Finding the share of Te replaced by Se that gives CdTe (zinc blende) a chosen Grüneisen parameter

For CdTe (zinc blende), we look for the share of Te replaced by Se at which the Grüneisen parameter equals 0.478 within 0.005. Each run uses PBEsol in Quantum ESPRESSO. We can run the calculation only at 0, 25, 50, 75 and 100 %.

The search opens with a run at 0 %. It yields 0.541. With the first run at the outermost setting and its value too high, all remaining settings lie on a single side. The calculation therefore continues with 25 %, which yields 0.514. The last two runs, joined by a straight line, point to roughly 58 %. We choose 50 %, the nearest available setting, and find 0.481. That meets the target: at 50 % the value is 0.481, after three runs.